## A Young's modulus target and a screen of crystals that contain molybdenum

Which of these 10 crystals that contain molybdenum has a Young's modulus of 81.12 GPa, give or take 0.50 GPa? One candidate at a time, PET-OMat-S+D3(BJ) calculations in UPET answer that.

The table below lists the formation energy of each candidate, as known from earlier calculations.

\begin{tabular}{lrr}
\hline
candidate & structure & formation energy (eV/atom) \\
\hline
Mo2TeSeS2 & Cm & -0.729 \\
W3MoTe2Se3S3 & Pm & -0.583 \\
WMoSe3S & Cm & -0.707 \\
MoTeS & R3m & -0.603 \\
WMo3S8 & Cmcm & -0.996 \\
MoTeSe & P-6m2 & -0.459 \\
W3MoTe4Se4 & Pmm2 & -0.340 \\
W3MoTeSe4S3 & Pm & -0.666 \\
Mo3TeSe4S & Cm & -0.659 \\
WMoTe2Se2 & Pmn2\_1 & -0.337 \\
\hline
\end{tabular}

Going by earlier results for crystals that contain molybdenum, those with a higher formation energy mostly have a lower Young's modulus. This guides which one to try.

The first candidate is Mo2TeSeS2, and its Young's modulus comes out as 96.83 GPa. With the last result too high, WMoTe2Se2 follows (formation energy -0.337 eV/atom, which is higher), and it gives 75.69 GPa. From a linear estimate, the target should be near a formation energy of -0.438 eV/atom. Among the remaining crystals, MoTeSe (-0.459 eV/atom) is closest and gives 86.21 GPa. The last two results, joined by a straight line, reach the target at a formation energy of about -0.400 eV/atom. So next is W3MoTe4Se4, with -0.340 eV/atom, giving 80.99 GPa. It falls within the tolerance, so the crystal has been found.